**Which biaxial strain in the (0001) plane gives GaIn2As3 (P6_3mc) the strain normal to the plane I wanted**

I wanted to find the biaxial strain in the (0001) plane at which GaIn2As3 (P6_3mc) has a strain normal to the plane of −0.207 %, give or take 0.050 %, and used PBE in GPAW to get there. Runs are only possible at -1, -0.5, +0.5 and +1 %, so I'll stick to those.

First I tried −1 %. That gives 0.477 %. At this point the value is too high. Since a crystal that is stretched in a plane usually gets thinner across it, I moved to −0.5 %, which gave 0.236 %. Fitting a straight line to the last two points puts the target near +0.42 %, so I ran the closest available setting, +0.5 %, and got −0.231 %. That meets the target within the tolerance, after three runs.